This section looks for the biaxial strain in the (0001) plane that gives Ge3Sn3N8 (R-3m) a band gap of 0.60 eV, within 0.02 eV. All runs use PBEsol in GPAW. Calculations are available only at 0, +0.75, +1.5 and +2.25 %.

The first run is at 0 %. It gives 0.90 eV. The first run used an extreme setting. Its value was too high. Only settings on one side remain. The next run uses +1.5 %. It gives 0.70 eV.

By a straight line through the last two results, the target lies at about +2.25 %. Of the available settings, +2.25 % is nearest. It yields 0.59 eV. With 0.59 eV, the run at +2.25 % is within the tolerance. The search ends here.